At which strain along [1-100] under uniaxial stress does the minimum direct gap of WS2 (R3m) reach 1.792 eV, within 0.010 eV? Calculations with rev-vdW-DF2 in Quantum ESPRESSO answer this. Calculations are available only at the following settings: -1.2, 0, +1.2 and +2.4 %.

The first run, at 0 %, gives 1.876 eV.

Too high, then. One result alone does not show the direction, so the next run is at -1.2 %. The result is 1.927 eV.

A linear estimate from the last two runs puts the target at about +2.0 %. The nearest setting we can use is +2.4 %, and it gives 1.725 eV.

Taking the last two runs and joining them with a straight line, we expect the target at roughly +1.2 %. The closest available setting, +1.2 %, gives 1.794 eV.

With this, the target of 1.792 eV is met within the tolerance, and the search is complete.